The search described below seeks the pressure at which NbN (rock salt) has a lattice parameter a of 4.3563 Å, within 0.0010 Å, with every run done with PBEsol in GPAW 26.7.0. Runs are available at 0, 1.5, 3 and 4.5 GPa and at no other settings, which means the setting in question can only be one of these.

Starting at 4.5 GPa, the calculation gives 4.3525 Å. It is known that pressure usually shortens the lattice parameters. With the current value too low, this pointed the search toward 1.5 GPa, and the run there gave 4.3650 Å.

From a straight line through the last two runs, the target should be reached at about 3.6 GPa. The next run is therefore made at 3 GPa, the nearest setting available, and gives 4.3587 Å. Although 4.3563 Å falls between the results of the adjacent settings 3 GPa and 4.5 GPa, neither lies within the tolerance, so the search ends without a match. The best available setting is 3 GPa, giving 4.3587 Å, and interpolating linearly between the two results gives about 3.6 GPa.